### On the share of Ti replaced by Hf required for a given lattice parameter b of Ti3VO8 (Cm)

For Ti3VO8 (Cm), the share of Ti replaced by Hf is sought at which the lattice parameter b equals 3.911 Å within a tolerance of 0.010 Å. The calculations are done with PBE in VASP. The settings for which runs can be made are limited to 0, 33.3, 66.7 and 100 %. Values between or beyond these cannot be calculated.

A first run is made at 0 %. It gives 3.757 Å.

The first run, at the extreme setting, gave a value that was too low, which leaves only one direction open. The run at 33.3 % comes next and yields 3.829 Å.

A straight line through the last two runs reaches the target at about 71 %. The nearest available setting is 66.7 %, which gives 3.886 Å.

The change was in the right direction but too small. Moving further, to 100 %, gives 3.939 Å.

Since 66.7 % and 100 % are adjacent settings whose results enclose the target of 3.911 Å, and neither lies within the tolerance, no suitable setting exists. The best available is 66.7 %, giving 3.886 Å. A linear estimate between the two results puts the target at about 82 %.